Uniaxial stress of V3Al3N8 (P-6) as a function of strain along [1-100] under uniaxial stress

This run series determines the strain along [1-100] under uniaxial stress at which the uniaxial stress of V3Al3N8 (P-6) reaches 1.91 GPa, within 0.20 GPa. Each run is a MACE-MPA-0 calculation in MACE. Calculations are restricted to the settings -1.6, -0.8, +0.8 and +1.6 %.

The first run is at +0.8 %. It gives 0.81 GPa. The value so far is too low. Since more stretching needs more tensile stress, the next setting is taken from the side this points to. That setting is +1.6 %. It gives 1.77 GPa. This value lies within the tolerance. The search is complete after two runs.